Calculations with PBEsol in VASP are used to find at which biaxial strain in the (10-10) plane the band gap of ScAlIn2O6 (R3) equals 2.473 eV, within 0.010 eV. Calculations are available only at -1.2, 0, +1.2 and +2.4 %.

The calculation at 0 %, the first in the series, gives 2.553 eV. As the value exceeds the target and the direction is not yet known, the next run is at -1.2 %. It gives 2.590 eV.

Drawing a straight line through the last two results puts the target near +2.6 %. The run is made at +2.4 %, the nearest available setting, and gives 2.382 eV. A linear estimate from the two latest runs gives about +0.8 %. Running at +1.2 %, the closest available setting, yields 2.477 eV. The target is reached within the tolerance, and the search finishes here.